Adjusting the biaxial strain in the (001) plane to reach a set density in Cs2BrCl (P4/mmm)

We sought the biaxial strain in the (001) plane at which the density of Cs2BrCl (P4/mmm) reaches 4.33 g/cm³ to within 0.01 g/cm³, using PBEsol calculations in GPAW. Runs are available at 0, +1.2, +2.4 and +3.6 % and at no other settings.

At 0 %, the initial run gave a value of 4.41 g/cm³. The next setting, +2.4 %, was selected on physical grounds: the value so far was too high, and stretching a crystal usually lowers its density. This run gave 4.25 g/cm³. A linear estimate based on the last two runs places the target near +1.2 %. We therefore calculated at +1.2 %, the closest available setting, and obtained 4.33 g/cm³. With this value inside the tolerance, the search was concluded.